Which of 12 crystals that contain cadmium has a band gap of 3.12 eV, within 0.10 eV? The band gap is calculated with r2SCAN in VASP, one candidate at a time.

The candidates and their known mean atomic masses are:

\begin{tabular}{lrr}
\hline
candidate & structure & mean atomic mass (u) \\
\hline
Cd4Te2SeS & P-42m & 102.0 \\
CaCd2C3N6 & C2/m & 32.1 \\
Cd4TeSeS2 & P1 & 90.0 \\
Cd4P2Se & P-6m2 & 84.4 \\
La2CdS4 & spinel & 74.1 \\
AlGaCdS4 & I-4 & 48.2 \\
Cd2Hg2Te3Se & Pmmm & 136.0 \\
Cd3HgTe4 & R3m & 131.0 \\
Mg3Zn2CdTe6 & Cm & 90.1 \\
Cd2Pb2TeSe2S & Pm & 119.6 \\
MgZnCd3Te5 & R3m & 106.5 \\
CdPbSe2 & P4/mmm & 119.4 \\
\hline
\end{tabular}

The choice among crystals that contain cadmium is guided by earlier results. Within crystals that contain cadmium, a higher mean atomic mass mostly comes with a smaller band gap.

The first candidate is Cd3HgTe4, with a band gap of 0.51 eV.

This is too low, so a crystal with a lower mean atomic mass is next: AlGaCdS4, at 48.2 u. It gives 2.99 eV.

A linear estimate from the last two results gives a mean atomic mass of about 43.9 u. Of the remaining candidates, CaCd2C3N6 (32.1 u) is closest. It yields 3.05 eV.

The search ends with this crystal, which meets the target of 3.12 eV after three runs.